**Tuning the volume per atom of Si3GeC6 (R3m) by pressure**

Goal: the pressure at which the volume per atom of Si3GeC6 (R3m) reaches 9.815 Å³, within 0.030 Å³. Calculations use rev-vdW-DF2 in VASP. The choice is limited to 0, 2, 4 and 8 GPa. Runs at other settings are not possible.

First setting 0 GPa. The value comes out as 10.166 Å³.

Pressure lowers the volume per atom. The value so far is too high. So 4 GPa is tried next. It gives 9.817 Å³. This is close enough. The search is complete after two runs.